The density of Ti3MoSi2C6 (C2) as a function of biaxial strain in the (001) plane

For Ti3MoSi2C6 (C2), the biaxial strain in the (001) plane is sought at which the density comes to 4.21 g/cm³, with a tolerance of 0.01 g/cm³. Each run uses PBEsol as implemented in the unnamed code. The available runs are restricted to the settings -2, -1, 0, +1 and +2 %.

Starting at 0 %, the calculation returns 4.25 g/cm³. As the current value is too high and stretching a crystal usually lowers its density, the search moves to +1 %. The result there is 4.22 g/cm³. With this result the target of 4.21 g/cm³ is met within the tolerance, and the search ends.